This search asks which biaxial strain in the (0001) plane gives Ga3SbAsP (P3m1) a mean nearest-neighbour distance of 2.472 Å, to within 0.001 Å. Each step is a PET-OMat-S calculation in UPET. Each candidate setting must come from this list: -1.5, -0.75, 0, +0.75 and +1.5 %.

A first calculation at 0 % yields 2.470 Å.

The value so far is too low. Since stretching a crystal usually moves its atoms apart, the next run moves to +1.5 %, which gives 2.480 Å.

The target sits somewhere between 0 % and +1.5 %. A run at +0.75 % returns 2.475 Å.

No setting meets the target. The neighbours 0 % and +0.75 % bracket 2.472 Å, but both miss it by more than the tolerance allows. Of the two, 0 % comes closest with 2.470 Å, and a straight line between them crosses the target near +0.30 %.